# Search over biaxial strain in the (001) plane for a set band gap of ScGa3O6 (Cm)

Search for the biaxial strain in the (001) plane that brings the band gap of ScGa3O6 (Cm) to 3.303 eV, within 0.010 eV, using r2SCAN calculations in VASP 6.6.1. Calculations are limited to the settings 0, +1, +2 and +3 %.

First run at 0 %: 3.463 eV. An end setting was used first and its value is too high. Only one side is left to search, and +2 % comes next, with 3.297 eV. This is close enough to 3.303 eV, so the search ends here, after two runs.